### Finding the biaxial strain in the (100) plane that sets the volume per atom of Na2Zn2O3 (P4_32_12)

This search looks for the biaxial strain in the (100) plane at which the volume per atom of Na2Zn2O3 (P4_32_12) comes to 12.78 Å³, within 0.02 Å³. Each run uses PBEsol in VASP 6.6.1. Only the values -1, 0, +1 and +2 % can be sampled in the calculations.

The search begins at +1 %, which gives 12.91 Å³.

The last value was too high. It is known that stretching a crystal usually gives it more volume. This points to 0 % as the next setting. The run gave 12.79 Å³. The value is within the tolerance. No further runs are needed. The search took two runs.